## Band gap search among crystals that contain cadmium

Which of 13 crystals that contain cadmium has a band gap of 0.571 eV within 0.050 eV? Candidates calculated in turn with vdW-DF-cx using SIESTA 5.4.2. Mean atomic mass of each candidate, already known:

| candidate | structure | mean atomic mass (u) |
|---|---|---|
| CdCl2 | R-3m | 61.10 |
| MgCdGeSnO6 | R3 | 42.40 |
| Na2MgCd | P6_3/mmc | 45.67 |
| HfCd2 | cubic Laves | 134.44 |
| Cd2SeS | R3m | 83.96 |
| MgCdSe2 | R-3m | 73.66 |
| ZnCdSb4 | F222 | 110.81 |
| ZnCdP4 | F222 | 50.28 |
| ZnCdBi4 | F222 | 168.95 |
| ZnCdSeS | P3m1 | 72.21 |
| Cd4P6ICl | C2 | 66.49 |
| LiCdBi | half-Heusler | 109.44 |
| Cd2TeSe | Cm | 107.85 |

Guide for the search: in earlier results for crystals that contain cadmium, band gap mostly falls as mean atomic mass rises, a higher mean atomic mass going with a smaller band gap.

Start with Cd2SeS: 0.745 eV.

Too high, so the search moves to a higher mean atomic mass. Cd2TeSe, with 107.85 u, gives 0.576 eV.

Accepted as the crystal looked for. Total: two runs.